Here we search for the share of Sb replaced by P that gives Al2SbAs (R3m) a band gap of 2.69 eV, within 0.06 eV, using B3LYP in VASP. Before these calculations, the structures had been relaxed with a different method, PBEsol. Keep in mind that runs can be done at 0, 33.3, 66.7 and 100 % and nowhere in between.

A first run at 0 % gives 1.57 eV.
The first result, taken at an end of the range, was too low. That leaves settings on one side only, so we go on with 66.7 %, which yields 2.52 eV.
The step helped but was too short. Continuing to 100 % gives 2.70 eV.
This meets the target within the tolerance, and the search ends.
Between the runs, exactly 2.69 eV would lie at about 98.1 %, by interpolation.